# Screening crystals that contain magnesium for a chosen maximum zone-centre phonon frequency without LO shift

This search covers 13 crystals that contain magnesium. The target is a maximum zone-centre phonon frequency without LO shift of 238.52 cm⁻¹, within 10.00 cm⁻¹, and each candidate gets its own MACE-MPA-0 run in MACE.

We already have the bulk modulus of every candidate from earlier calculations. The table shows them.

| candidate | bulk modulus (GPa) |
|---|---|
| Mg2Cu3O5 (R3m) | 119.0 |
| MgZn6O7 (Imm2) | 127.8 |
| MgBe4Au3 (R3) | 130.2 |
| MgGeS3 (R-3) | 69.6 |
| Mg4VN4 (P-43m) | 127.7 |
| MgRh4O8 (R3m) | 113.5 |
| Mg2Ga3InO8 (R-3m) | 152.6 |
| MgZn4SeS4 (R3m) | 63.6 |
| MgGa6Fe6 (P6/mmm) | 112.1 |
| MgZn2CdO4 (Amm2) | 96.4 |
| MgCd4Te5 (Imm2) | 32.9 |
| MgTe (wurtzite) | 34.4 |
| MgCd2Co3O6 (P3m1) | 118.4 |

Earlier results for crystals that contain magnesium show that a higher bulk modulus mostly goes with a higher maximum zone-centre phonon frequency without LO shift. This guides the choice.

The first candidate is MgZn2CdO4. Its maximum zone-centre phonon frequency without LO shift comes out as 548.82 cm⁻¹.

The value is above the target. We move to a lower bulk modulus and try MgCd4Te5 (32.9 GPa), which gives 224.90 cm⁻¹.

The linear estimate is a bulk modulus of about 35.6 GPa. The closest remaining candidate is MgTe, at 34.4 GPa, which gives 241.29 cm⁻¹.

This crystal is the one we were looking for.